Which of 10 crystals that contain carbon has a formation energy of -1.08 eV/atom, within 0.06 eV/atom? The formation energy is calculated with PET-OMat-S in UPET 0.3.1, one candidate at a time. Values of mean nearest-neighbour distance from prior calculations are available for all candidates:

```
candidate   structure  mean nearest-neighbour distance (Å)
TiNb2C3          Immm                                2.209
SiC                C2                                1.797
Ti4WCN4          P3m1                                2.139
Zr3C2N          P-31m                                2.331
TiMo3C4          P3m1                                2.045
HfTa4W2C7         R3m                                2.219
Ta2NbCr3C6       Pmmm                                2.166
Ta2V3CN4         P3m1                                2.119
NiCuBC           Amm2                                1.830
NbCr3C4          C2/m                                1.995
```

Earlier results for crystals that contain carbon show that those with a larger mean nearest-neighbour distance mostly have a lower formation energy. This guides the choice of candidates.

First, Ta2NbCr3C6 is calculated, giving -0.15 eV/atom. The value lies above the target. The next candidate has a larger mean nearest-neighbour distance: Zr3C2N, at 2.331 Å, which gives -1.08 eV/atom. This lies within the tolerance of the target, and the crystal is the one looked for. The search ends after two runs.